Search for the biaxial strain in its plane that brings the film height of TaMoS4 (single layer) to 3.105 Å, within 0.006 Å, using PBE calculations in Quantum ESPRESSO. The available settings are 0, +1.5, +3 and +4.5 %. No runs are possible between or beyond them.

Starting at 0 % gives 3.122 Å.

An end setting was used first and its value is too high. Only one side is left to search, and +3 % comes next, with 3.062 Å.

Drawing a straight line through the last two points puts the target near +0.8 %. The closest setting on offer is +1.5 %. Result: 3.092 Å.

Between 0 % and +1.5 % there is no further setting, and the target of 3.105 Å sits between them. Neither result is within tolerance. Nearest: +1.5 %, giving 3.092 Å. Interpolating linearly gives about +0.9 %.